# Finding the strain along [0001] under uniaxial stress that gives WMoN2 (P6_3/mmc) a target uniaxial stress

The task is to find the strain along [0001] under uniaxial stress that puts the uniaxial stress of WMoN2 (P6_3/mmc) at 10.486 GPa, with a tolerance of 1.000 GPa. We calculate with PBEsol, using GPAW 26.7.0. The available settings are -1.5, -0.75, +0.75 and +1.5 %. There are no runs at any other setting.

First run, at -0.75 %: -5.259 GPa. The value so far is too low. Since more stretching needs more tensile stress, the next setting to try is +0.75 %, on the side that this points to. It gives 5.202 GPa.

A straight line through the last two runs reaches the target at about +1.51 %. The nearest available setting is +1.5 %, which gives 10.188 GPa. That meets the target of 10.486 GPa within the tolerance, which ends the search.